Here is the question. At which pressure does the density of Ag (fcc) reach 10.978 g/cm³, within 0.030 g/cm³? We answer it with r2SCAN calculations in VASP. The catch is that runs exist for 0, 2.5, 5 and 7.5 GPa and for nothing in between.

We start at 0 GPa. The result is 10.343 g/cm³. The value came out too low. What we know is that pressure raises the density. So 2.5 GPa is the sensible next step. It gives 10.581 g/cm³.

The last two runs define a straight line. That line reaches the target around 6.7 GPa. So we go to 7.5 GPa, which gives 10.998 g/cm³. This meets the target 10.978 g/cm³ within the tolerance. No more runs are needed.